For KZnF3 (cubic perovskite), the aim is a mean nearest-neighbour distance of 2.1564 Å within 0.0040 Å, reached by varying the pressure. The runs use r2SCAN in GPAW 26.7.0. Runs can be carried out at 0, 3, 6 and 12 GPa, and at no other setting.

A first calculation at 6 GPa yields 2.1459 Å.

The value obtained so far is too low. Since pressure usually brings the atoms closer together, the next run uses 0 GPa, which gives 2.1905 Å.

Since the results at 0 GPa and 6 GPa bracket the target, 3 GPa is chosen next. The run gives 2.1665 Å.

The search ends without a setting that satisfies the tolerance. The results for 3 GPa and 6 GPa, adjacent among the available settings, bracket the target of 2.1564 Å without falling within the tolerance of it. The closest result is 2.1665 Å, obtained with 3 GPa. A straight line between the two results meets the target near 4.5 GPa.